The goal here is to find, among 11 crystals of space group Pnma that contain oxygen, a crystal with a band gap of 2.84 eV, within 0.09 eV. Each candidate is calculated separately with r2SCAN in the unnamed code. For each candidate we already have the formation energy from previous calculations:

\begin{tabular}{lr}
\hline
candidate & formation energy (eV/atom) \\
\hline
GdScO3 & -3.81 \\
Ba2SnO4 & -2.46 \\
LaTa3O9 & -3.31 \\
SrMgO2 & -2.87 \\
YTa3O9 & -3.30 \\
Ni2GeO4F2 & -1.56 \\
YScO3 & -3.87 \\
BiIO & -1.04 \\
SrZnO2 & -2.32 \\
LaLuO3 & -3.79 \\
ScTa3O9 & -3.20 \\
\hline
\end{tabular}

Among crystals of space group Pnma that contain oxygen, earlier results suggest that the band gap is mostly smaller when the formation energy is higher. The search makes use of this trend.

The search starts with SrMgO2, which gives 4.38 eV.

That is too high. Moving to a higher formation energy, we take Ni2GeO4F2, whose formation energy is -1.56 eV/atom. Its result is 0.21 eV.

From a linear estimate, a formation energy of about -2.39 eV/atom should hit the target. Of the remaining crystals, Ba2SnO4 is closest at -2.46 eV/atom, and its result is 3.52 eV.

Drawing a straight line through the previous two points, the target should be near a formation energy of -2.28 eV/atom. The nearest remaining candidate is SrZnO2, at -2.32 eV/atom, which gives 2.78 eV.

With a result this close to 2.84 eV, this crystal is the answer, found after four runs.